# Finding the biaxial strain in the (010) plane that brings TaW2MoSe8 (Pmm2) to a chosen volume per atom

To find where the volume per atom of TaW2MoSe8 (Pmm2) comes to 19.8 Å³, within 0.1 Å³, we vary the biaxial strain in the (010) plane and calculate each setting with PBE+D3(BJ) in VASP. Each candidate setting must come from this list: -2, -1, 0, +1 and +2 %.

We start at 0 % and obtain 20.1 Å³.

The current value is too high. It is known that stretching a crystal usually gives it more volume, so the search shifts to −2 % and finds 19.5 Å³.

Drawing a straight line through the two latest points puts the target near −1.0 %. At −1 %, the nearest setting we can use, the value is 19.8 Å³.

This one is within the tolerance, and the search finishes.